Candidates: 8 crystals of space group C2/m. Target effective electron mass 0.689 mₑ ± 0.020 mₑ. One calculation per candidate, LDA, SIESTA. Geometry from a prior relaxation with r2SCAN+D3(BJ).

Candidates with their band gap, as calculated before:

| candidate | band gap (eV) |
|---|---|
| Ga3Te2S | 0.9 |
| Pt2Sn3S10 | 1.2 |
| Hg3Bi2S2Cl8 | 2.9 |
| Zr4HfPtS12 | 0.8 |
| BiI | 0.6 |
| BiSbSe3 | 0.3 |
| PtSn2Se2S4 | 0.4 |
| PtSn2S6 | 1.1 |

Among crystals of space group C2/m, those with a larger band gap have mostly had a larger effective electron mass in earlier results, so the search uses band gap as a guide. Hg3Bi2S2Cl8 first. Result 1.422 mₑ. Above target, so smaller band gap next: Pt2Sn3S10, band gap 1.2 eV, gives 0.702 mₑ. That meets the target of 0.689 mₑ, so this crystal is the one looked for. Stopped after two runs.